To find the strain along [001] under uniaxial stress at which the volume per atom of NiAg (P4/mmm) is 13.47 Å³, within 0.01 Å³, I ran a series of calculations with PBEsol in VASP. Runs are possible only at -2.4, -1.2, 0, +1.2 and +2.4 %, so that is the set of settings to choose from.

To begin with I tried -1.2 %, which gave 13.42 Å³. The value so far was too low, and since stretching a crystal usually gives it more volume, the next setting had to lie on the side that corrects this. I chose +1.2 %, which gave 13.47 Å³. Since this lies within the tolerance, the search was complete after two runs.